Choosing among point defects in crystals that contain germanium by maximum gap near the Fermi level

This example searches among 11 point defects in crystals that contain germanium. The goal is a maximum gap near the Fermi level of 0.61 eV, within 0.10 eV. Each run calculates one candidate with r2SCAN in VASP. The table lists the distance to the site's neighbours for each candidate. These values come from earlier calculations.

```
candidate  crystal structure                      defect  mean distance to neighbours (Å)
SiGe3O8                  R-3  Al-doped, cell of 24 atoms                             1.94
SiGeO4                  Cmmm   F-doped, cell of 24 atoms                             2.00
In2Ge2O7                C2/m   N-doped, cell of 33 atoms                             1.82
SiGeN2O                 P2_1                    16.7% As                             2.32
Ti3GeO8                 P2/m                     6.25% H                             2.07
Ge2SiN4                I-42d  Ga-doped, cell of 28 atoms                             1.91
Li2GePbS4              I-42m  Al-doped, cell of 32 atoms                             2.24
ZrGeO4                I4_1/a  Sc-doped, cell of 24 atoms                             2.23
GePbTeS                  R3m                      25% As                             2.56
Sc2SiGeO7                 Cm                     14.3% N                             1.73
Ge2SnN4                   Cc                    12.5% Fe                             1.96
```

Earlier results for point defects in crystals that contain germanium show that those with a larger distance to the site's neighbours mostly have a smaller maximum gap near the Fermi level. We use this to choose the next candidate.

First we calculate Al-doped SiGe3O8. This gives 2.67 eV. We are too high. A crystal with a larger distance to the site's neighbours should help. GePbTeS with 25% As has 2.56 Å and gives 0.48 eV. The value is below the target. The next candidate should have a smaller distance to the site's neighbours. We take SiGeN2O with 16.7% As, whose distance to the site's neighbours is 2.32 Å. The result is 1.95 eV. After three runs, the search ends without a match for 0.61 eV. The distance to the site's neighbours we need lies between 2.32 Å and 2.56 Å. This follows from the results and the rule that guided the search. No untried candidate lies in that window. The closest value we found was 0.48 eV, for GePbTeS with 25% As.